The aim is to find the biaxial strain in the (0001) plane that brings the volume per atom of NaCoO2 (R-3m) to 9.34 Å³, with a tolerance of 0.01 Å³. Runs were done with PBEsol in GPAW. Runs can only be performed at the following settings: -0.5, 0, +0.5 and +1 %.

At +1 %, a value of 9.46 Å³ is obtained. The value so far is too high. Since stretching a crystal usually gives it more volume, the next run uses 0 %, which gives 9.34 Å³. The target of 9.34 Å³ is thus met within tolerance, and the search stops here.